The minimum direct gap of HfO2 (P4_2/mnm) depends on the strain along [110] under uniaxial stress. We look for the strain along [110] under uniaxial stress at which it equals 6.89 eV, within 0.01 eV. All runs use GLLB-SC in GPAW 26.7.0. All crystal structures had been optimized with PBEsol before the calculations. Runs are possible only at the settings 0, +1, +2 and +3 %.

Step 1: run at 0 %. The value is 7.01 eV. The first setting lies at the end of the range. Its value is too high. So the search continues on the one side that is left, with +1 %. This gives 6.95 eV. We draw a straight line through the last two results. It meets the target near +2.0 %. We run at +2 %, the closest setting, and get 6.89 eV. This lies within the tolerance, so we are done.

The table that follows repeats each run described above. The runs are given in the order in which they were made.

```
strain (%),minimum direct gap (eV)
0,7.01
1,6.95
2,6.89
```